The aim was to find the strain along [110] under uniaxial stress for which the volume per atom of Cu2ZnSnSe4 (I-4) equals 22.71 Å³ to within 0.02 Å³. To this end, PBEsol calculations were run with VASP 6.6.1. Runs are available at -2, -1, 0, +1 and +2 % only.

A first calculation was made at -2 %, yielding 22.55 Å³. A value that is too low has been obtained up to this point. Since stretching a crystal usually gives it more volume, the setting -1 % is selected next, and the result is 22.63 Å³. Drawing a straight line through the last two points yields about 0.0 % for the target. The next run was therefore performed at 0 %, giving 22.71 Å³. This lies within the tolerance, and the search is ended.